**Searching among crystals of space group I4/m for a given mean nearest-neighbour distance**

The task is to find, among 11 crystals of space group I4/m, a crystal whose mean nearest-neighbour distance is 2.472 Å, with a tolerance of 0.030 Å. Each candidate is calculated in turn using r2SCAN in the unnamed code. The table below gives the mean atomic mass of each candidate, which is known in advance.

\begin{tabular}{lr}
\hline
candidate & mean atomic mass (u) \\
\hline
Ba4SrO5 & 72 \\
Sc5GeTe4 & 81 \\
Ga2Te5 & 111 \\
Sc4AlN5 & 28 \\
Sr2CaRuO6 & 41 \\
Pt4Mo & 175 \\
Ta8Ni3Pt & 152 \\
Cu4Pd & 72 \\
Cu4Mo & 70 \\
Sr2TiNbO6 & 41 \\
Sr2TiPtO6 & 51 \\
\hline
\end{tabular}

Within crystals of space group I4/m, earlier calculations suggest that a higher mean atomic mass usually comes with a larger mean nearest-neighbour distance. That tendency guides which candidate is tried next.

1. The search begins with Pt4Mo, for which the calculation gives 2.743 Å.
2. That is too high, so the next candidate is a crystal with a lower mean atomic mass: Ga2Te5, whose mean atomic mass is 111 u. It gives 2.707 Å.
3. Since the value exceeds the target, the next candidate should have a lower mean atomic mass. This is Ba4SrO5, at 72 u, which yields 2.665 Å.
4. The result is above the target. We therefore move to a lower mean atomic mass and take Sr2CaRuO6 (41 u), which gives 2.079 Å.
5. From the last two results, a straight line suggests a mean atomic mass of about 62 u. The remaining candidate closest to this is Cu4Mo (70 u), giving 2.488 Å.

Since this agrees with 2.472 Å, the crystal sought has been found, after five runs.